At which biaxial strain in the (100) plane does the density of LiBeAs (P4/nmm) come to 3.333 g/cm³? We accept results within 0.020 g/cm³. The calculations use PBEsol in GPAW 26.7.0. Only the following settings are possible for the runs: -3, -1.5, 0, +1.5 and +3 %.

We begin with a run at 0 %. It gives 3.514 g/cm³. It is known that stretching a crystal usually lowers its density. The current value is too high, so the next setting was +1.5 %. This run gave 3.420 g/cm³.

Fitting a straight line to the last two runs, we expect the target at about +2.9 %. We run at +3 %, as close as we can get. The result is 3.329 g/cm³. This is within the tolerance of the target, so the search ends.

Table of all runs, in the order they were carried out:

| strain (%) | density (g/cm³) |
|---|---|
| 0 | 3.514 |
| 1.5 | 3.420 |
| 3 | 3.329 |